For HfB2 (P6/mmm), the share of Hf replaced by Nb is varied until the lattice parameter c equals 3.3457 Å within 0.0070 Å. All runs use PBE in ABINIT. Only the settings 0, 25, 50, 75 and 100 % can be used for runs.

First, 25 % is tried, giving 3.4564 Å. The value is too high, and the direction to go is not yet clear. A second run at 0 % gives 3.4902 Å. Wrong direction. The next run is made at 50 %, on the opposite side, and gives 3.4087 Å. A linear estimate from the last two runs puts the target near 89 %. The closest setting available is 100 %, which gives 3.3301 Å. The results at 50 % and 100 % bracket the target. At 75 %, in between, 3.3645 Å is obtained. 75 % and 100 % are neighbouring settings. The target of 3.3457 Å lies between their results, but neither is within the tolerance. The closest is 100 %, with 3.3301 Å. Linear interpolation between the two results puts the target at about 89 %.